The question is at which pressure the volume per atom of Zr4In2BO (P-3m1) comes to 16.860 Å³, within 0.060 Å³. It was answered by calculations with PET-OMAD-S using UPET. Only the values 0, 2, 4, 6 and 8 GPa can be sampled in the calculations.

A first run was made at 0 GPa and gave 18.032 Å³.

The result up to this point was too high. This, together with the fact that pressure lowers the volume per atom, led to 4 GPa being calculated next, and 17.376 Å³ was obtained.

A linear estimate from the last two runs places the target near 7.1 GPa. The run was made at 8 GPa, the closest setting available, and gave 16.863 Å³.

The search was concluded at 8 GPa, where 16.863 Å³ meets the target, after three runs.

The table below gives every run in the sequence in which it was carried out.

| pressure (GPa) | volume per atom (Å³) |
|---|---|
| 0 | 18.032 |
| 4 | 17.376 |
| 8 | 16.863 |